The task is to find the share of Br replaced by Cl that gives Cd3Br4F2 (I4/mmm) a volume per atom of 28.481 Å³, to within 0.100 Å³. The runs use PET-MAD-S 1.6 in UPET. Calculations are available only at the following settings: 0, 25, 50, 75 and 100 %.

The search begins at 100 %, with a result of 27.300 Å³. The opening run took the outermost setting and fell short of the target. This leaves a single direction open. Moving to 50 % gives 28.508 Å³. That falls within the tolerance, which ends the search. It took two runs in total.